We look for the strain along [110] under uniaxial stress at which the volume per atom of K2SnCl6 (Fm-3m) reaches 24.88 Å³, within 0.02 Å³, and answer this with LDA calculations in GPAW 26.7.0. We restrict the search to -1.2, 0, +1.2 and +2.4 %, since the setup allows runs at these settings only.

Our first run uses 0 % and returns 24.75 Å³. The current value is too low, and stretching a crystal usually gives it more volume. The next run therefore uses +2.4 % and returns 24.98 Å³. By a linear estimate, the target lies at about +1.4 %. The run at +1.2 %, the nearest available setting, gives 24.88 Å³. The result matches 24.88 Å³ within the tolerance, and the search stops after three runs.